Which of 9 crystals that contain selenium has a minimum direct gap of 4.57 eV, within 0.10 eV? The minimum direct gap is calculated with evGW0@PBEsol in VASP 6.6.1, one candidate at a time. All structures were first relaxed with r2SCAN. Only then were the listed properties calculated, with a different method.

The mean atomic mass of each candidate is already known and is listed in the table below.

```
candidate  structure  mean atomic mass (u)
AlSe            Pnnm                    53
Pb3Te2Se       P-3m1                   159
InSe            Pnnm                    97
Mg2SeS         I-42d                    40
Cd2SeS         I-42d                    84
GaTlSe2       I4/mcm                   108
Ge3Te2Se       P-3m1                    92
BaWSe4        I4_1/a                   106
CaMg3Se4          Cm                    54
```

Earlier data on crystals that contain selenium show a tendency that helps here. Those with a higher mean atomic mass mostly have a smaller minimum direct gap, and the next candidate is chosen accordingly.

We begin with Ge3Te2Se. Its minimum direct gap comes out as 0.30 eV. That is too low, so the next candidate has a lower mean atomic mass: Mg2SeS, with 40 u. It gives 4.57 eV. That is within the tolerance of the target, and this crystal is the one we wanted.